## Which of the crystals of four elements comes closest to the target band gap

The question for this part of the work was which of 10 crystals of four elements reaches a band gap of 4.2 eV, within 0.2 eV. We answered it with HSE03 calculations in VASP, one candidate after another. Structural relaxation had already been carried out with r2SCAN before these values were calculated.

We started from the known mean atomic mass of all candidates, given in the table below.

<table>
<tr><th>candidate</th><th>structure</th><th>mean atomic mass (u)</th></tr>
<tr><td>KScZr2O6</td><td>Amm2</td><td>36</td></tr>
<tr><td>HfTi2WO8</td><td>C2/m</td><td>49</td></tr>
<tr><td>Ba2VInO6</td><td>P4/mmm</td><td>54</td></tr>
<tr><td>HfTlIrRu</td><td>F-43m</td><td>169</td></tr>
<tr><td>HfGeN2O</td><td>Cc</td><td>59</td></tr>
<tr><td>LaSc2BiO6</td><td>P4/mmm</td><td>53</td></tr>
<tr><td>CoH4Cl2O2</td><td>C2/m</td><td>18</td></tr>
<tr><td>Ba2CoWO6</td><td>Fm-3m</td><td>61</td></tr>
<tr><td>Ca2ScTaO6</td><td>P4/mmm</td><td>40</td></tr>
<tr><td>Zr2HfTiO8</td><td>P1</td><td>45</td></tr>
</table>

The selection was guided by the trend seen earlier for crystals of four elements, in which a higher mean atomic mass mostly comes with a smaller band gap.

Our starting point was HfTi2WO8, for which the calculation gave 0.0 eV. This is too low, so we turned next to a crystal with a lower mean atomic mass, namely CoH4Cl2O2, whose mean atomic mass is 18 u. It gave 4.1 eV. The search therefore stopped with this crystal as the one being looked for.